The question is at which strain along a shortest lattice vector under uniaxial stress the minimum direct gap of MoS2 (single layer) comes to 1.588 eV, within 0.008 eV. It is settled by PBE calculations run in GPAW 26.7.0. Runs are possible only at -2, -1, 0, +1 and +2 %.

At 0 % the result is 1.665 eV.

Too high, with no direction known from one run. Second run at −2 %: 1.759 eV.

By a straight line through the last two points, the target lies at about +1.6 %. The run at +2 %, the closest setting available, gives 1.594 eV.

This is within the tolerance, so the search ends.